### Biaxial strain in the (001) plane that gives ZrO2 (P4_2/nmc) the wanted density

At which biaxial strain in the (001) plane does the density of ZrO2 (P4_2/nmc) come to 5.88 g/cm³? The answer is found by calculations with r2SCAN+SOC in the unnamed code. A deviation of up to 0.03 g/cm³ is accepted. Runs are possible only at the following settings: -3, -1.5, 0, +1.5 and +3 %.

A first calculation is made at 0 %. It returns 6.04 g/cm³.
The current value is too high. It is known that stretching a crystal usually lowers its density. The search therefore moves to +1.5 %, which gives 5.89 g/cm³.
This meets the tolerance. The workflow ends the search.